Which biaxial strain in the (001) plane gives RbKIBr (P4/mmm) a minimum direct gap of 5.624 eV, within 0.007 eV? Each run is a PBE0 calculation in PySCF. The calculations used structures previously relaxed with PBE. Only the settings 0, +1.2, +2.4 and +3.6 % are open for runs.

Initial setting 0 % gives 5.717 eV. The first run used a setting at one end of the available range, and its value came out too high. Only settings on one side remain, so the next run uses +2.4 %. It gives 5.622 eV. This meets the target within the tolerance, and no further runs are needed.